For TaS2 (single layer), the work function depends on the biaxial strain in its plane. The aim is a work function of 5.959 eV, within 0.005 eV. We calculate it with PBE in VASP. The choice of setting is limited. A run can be made at 0, +1, +2 and +4 % only.

The first setting is +1 %. It gives 5.934 eV. So far the value is too low. To learn which way to go, we calculate at +4 % as well. This gives 6.014 eV.

A straight line through the last two runs reaches the target at about +1.9 %. The nearest available setting is +2 %. It gives 5.961 eV. This lies within the tolerance of the target, so the search ends.